I want to find the strain along [001] under uniaxial stress at which the mean nearest-neighbour distance of KLaTi2O6 (I-42m) reaches 2.0919 Å, within 0.0006 Å, using PBEsol+U calculations in SIESTA. The settings open to me are -1, 0, +1 and +2 %, and nothing else.

Starting at +2 %, I get 2.0946 Å. Result is too high. From physics, stretching a crystal usually moves its atoms apart. Next I ran +1 %, and it gave 2.0917 Å. Good enough: the result is within tolerance, and I made two runs in total. For exactly 2.0919 Å, interpolation between runs gives a setting of about +1.07 %.